**Selecting from crystals of four elements by formation energy**

From a set of 10 crystals of four elements, a crystal with a formation energy of −0.14 eV/atom, within 0.01 eV/atom, is to be found. For this, PET-OMat-S+D3(BJ) calculations in UPET are carried out on one candidate after another. The table below gives the known mean atomic mass of every candidate.

```
candidate     structure  mean atomic mass (u)
MgZnCd3Te5          R3m                106.49
GaAgTeS      I2_12_12_1                 84.31
Cu2ZnSnSe4          I-4                 78.38
InCuTeS              P1                 84.51
AlB5PN5              Cm                 15.17
Al3In3As2P4          Cm                 58.26
In8Te3Se3S2        P3m1                100.15
Hg5TeSe2S2          R3m                135.26
InAgTeS      I2_12_12_1                 95.59
BiSb5Te6Se3          Cm                121.35
```

Among crystals of four elements, earlier results indicate that a higher mean atomic mass mostly goes with a higher formation energy. The search uses this as a guide.

The search starts with Al3In3As2P4, for which the calculation gives −0.33 eV/atom. The result lies below the target. Moving to a higher mean atomic mass, the next candidate is InCuTeS (84.51 u), which gives −0.32 eV/atom. As the value is too low, a candidate with a higher mean atomic mass is selected, namely MgZnCd3Te5, with 106.49 u. Its result is −0.44 eV/atom. The result for MgZnCd3Te5 departs from the expected trend and lies further from the target. This indicates that the mean atomic mass alone does not govern the outcome. The search proceeds nonetheless. To bring the result up, a candidate with a higher mean atomic mass is needed. The next calculation is for Hg5TeSe2S2, with a mean atomic mass of 135.26 u, and gives −0.14 eV/atom. With this result inside the tolerance, the search identifies this crystal as the one sought.